Using PET-OMAD-S in UPET, we calculate the shear modulus of 11 crystals that contain niobium one after the other until one reaches 45.4 GPa within 5.0 GPa.

Previous calculations provide the volume per atom of all candidates, and the following table summarizes them.

| candidate | volume per atom (Å³) |
|---|---|
| Zr2TaNbN4 (P2_1/m) | 11.03 |
| ZrNbPd2Si4 (Pm) | 15.35 |
| Ti3NbC4 (Pm-3m) | 10.19 |
| ZrNb2B6 (R-3m) | 9.39 |
| Ta5NbRu6 (C2/m) | 15.49 |
| NaNbS2 (P6_3/mmc) | 17.50 |
| Ti2NbVSi8 (Amm2) | 13.81 |
| NbSi (Cmmm) | 15.45 |
| NbW3 (P4/mmm) | 16.10 |
| NbIr (P4/mmm) | 15.56 |
| Ta3NbWMo3 (Cmm2) | 16.39 |

The choice of the next candidate follows a trend seen in earlier results for crystals that contain niobium: a larger volume per atom mostly comes with a lower shear modulus.

The first candidate is NbIr, and its shear modulus comes out as 92.7 GPa. We are above the target and move to NaNbS2, whose volume per atom of 17.50 Å³ is larger. This gives 47.9 GPa. With this crystal the search reaches its goal. It takes two runs in all.